### Finding the shear strain between [110] and [001] that gives Ir (fcc) a chosen Fermi velocity

For Ir (fcc), a Fermi velocity of 7.30 ×10⁵ m/s is targeted, with a tolerance of 0.01 ×10⁵ m/s. The shear strain between [110] and [001] is varied, and each setting is calculated with PBEsol+SOC in VASP. Each calculation must use one of the settings 0, +1.5, +3 and +4.5 %. Settings outside this list are not available.

The initial setting is 0 %. It gives 7.36 ×10⁵ m/s. The first run was made at an extreme setting. Its result was too high. This left only the settings on one side as candidates. The next choice was +3 %, which gave 7.30 ×10⁵ m/s. This result lies within the tolerance, so the search ends here.